Using PET-OMAD-S in UPET, we calculate the elastic constant C11 of 11 crystals of space group R-3m one at a time until we find one at 208.1 GPa, within 10.0 GPa.

We start from the mean nearest-neighbour distance of each candidate, which earlier calculations provide:

| candidate | mean nearest-neighbour distance (Å) |
|---|---|
| Ta2Nb3P5 | 2.476 |
| ZrTaW2N4 | 2.169 |
| Ga2TeS | 2.712 |
| In2O3 | 1.945 |
| Y6ScAlN8 | 2.343 |
| NaYS2 | 2.766 |
| InAgSe2 | 2.787 |
| Lu4Ag2AuIr | 2.930 |
| TaNbC2 | 2.217 |
| KLaO2 | 2.555 |
| ZnSiN2 | 1.984 |

For crystals of space group R-3m, previous results suggest that the mean nearest-neighbour distance and the elastic constant C11 tend to move in opposite directions: a larger mean nearest-neighbour distance mostly means a lower elastic constant C11. The search makes use of this.

For the first candidate, TaNbC2, the result is 474.1 GPa. The target lies lower, so we went to a crystal with a larger mean nearest-neighbour distance: InAgSe2, at 2.787 Å, which gives 105.2 GPa. A straight line through the last two results puts the target at a mean nearest-neighbour distance of about 2.628 Å. Of the remaining candidates, KLaO2 (2.555 Å) comes nearest, and it gives 207.6 GPa. This is within the tolerance, so this crystal is the one sought.